The strain along [001] under uniaxial stress that brings Li3VO4 (Pnma) to the wanted transverse strain

The task is to find the strain along [001] under uniaxial stress at which Li3VO4 (Pnma) has a transverse strain of 0.285 %, within 0.080 %. I use r2SCAN calculations in VASP for it. I can run the calculations at -3, -1.5, +1.5 and +3 % and at no other settings.

The first run, at +3 %, gives -0.733 %. The value so far is too low. Since a crystal that is stretched in one direction usually shrinks across it, I move to +1.5 %, which gives -0.381 %. The linear estimate from the last two runs puts the target at about -1.3 %. At -1.5 %, the closest setting I can use, the value is 0.329 %. That result is close enough to 0.285 %, and the search ends after three runs.